Searching crystals of two elements for a target bulk modulus

Using r2SCAN+rVV10 in the unnamed plane-wave code, we work through 11 crystals of two elements, one at a time, in search of a bulk modulus of 39.1 GPa within 3.0 GPa. The table below collects the volume per atom of every candidate from earlier calculations.

```
candidate,volume per atom (Å³)
TaSe2 (P6_3/mmc),22.390
TaSe2 (Pa-3),21.299
CaPd5 (P6/mmm),17.648
HfCl4 (P2/c),26.832
PbTe (rock salt),34.173
BP (R3m),16.451
GaN (P-6m2),13.140
GaP (P6_3/mmc),24.656
MoSe2 (P6_3/mmc),20.651
WSe2 (P6_3/mmc),20.667
ZrS2 (CdI2 type),22.840
```

Earlier results for crystals of two elements show that those with a larger volume per atom mostly have a lower bulk modulus. This guides the choice of candidates. We begin with WSe2, which gives 51.6 GPa. The value exceeds the target, so we move to TaSe2 (P6_3/mmc), whose volume per atom of 22.390 Å³ is larger. It gives 47.8 GPa. A straight line through the last two results crosses the target at a volume per atom near 26.335 Å³. We therefore calculate HfCl4, whose volume per atom of 26.832 Å³ is closest, and get 13.7 GPa. The last two results, joined by a straight line, point to a volume per atom of about 23.523 Å³. Among the candidates left, ZrS2 with 22.840 Å³ is nearest, and its result is 37.7 GPa. This crystal is the one the search looks for, so it ends here.